Calculations with PBE in the unnamed plane-wave code are carried out at several settings of biaxial strain in the (0001) plane in order to determine where the minimum optical phonon frequency of In3Ni2 (P-3m1) reaches 108.45 cm⁻¹, within 0.60 cm⁻¹. Calculations are available only at the following settings: -2, -1, 0, +1 and +2 %.

Starting at 0 %, the value obtained is 104.48 cm⁻¹.
The result lies below the target. To establish which way the value moves, a further run is made at -2 %. It yields 110.19 cm⁻¹.
Fitting a straight line to the two most recent runs gives an estimate of about -1.4 %. The nearest setting that can be used is -1 %, where the result is 107.27 cm⁻¹.
No available setting reproduces 108.45 cm⁻¹ within the tolerance. The neighbouring settings -2 % and -1 % bracket the target, and the better of them, -1 %, gives 107.27 cm⁻¹. A straight line through both results reaches the target at approximately -1.4 %.